Screening crystals that contain gallium for a target effective hole mass

Among 14 crystals that contain gallium, we look for an effective hole mass of 0.515 mₑ, allowing 0.010 mₑ. Candidates are calculated one after another with PBE+D3(BJ) in the unnamed code.

Earlier calculations give the minimum direct gap of each candidate, listed below.

| candidate | structure | minimum direct gap (eV) |
|---|---|---|
| GaInSe2 | Pm | 0.474 |
| AlGaTe2 | P3m1 | 1.012 |
| Ga3InSeS3 | P3m1 | 1.103 |
| GaS | R-3m | 1.486 |
| Ga8Se7S | Cm | 0.875 |
| GaInS2 | P6_3mc | 0.972 |
| Al2GaBN4 | P-6m2 | 1.795 |
| GaB5P3N3 | Amm2 | 0.514 |
| Ga2TeSe | P3m1 | 0.345 |
| GaB3P2N2 | Pmm2 | 1.174 |
| Ga2In2TeSe3 | Cm | 0.334 |
| AlGa2In3Se3S3 | Cm | 0.814 |
| Al2GaInTeSe3 | Cm | 1.145 |
| Ga3InSe2S2 | P3m1 | 0.943 |

Among crystals that contain gallium, a larger minimum direct gap has mostly gone with a larger effective hole mass in earlier results. We use this to pick candidates.

GaB3P2N2 comes first, and its effective hole mass is 0.355 mₑ. Since the value falls short, we try Al2GaBN4, whose minimum direct gap is larger at 1.795 eV. It gives 0.518 mₑ. The search ends here, since this crystal is the one that matches 0.515 mₑ.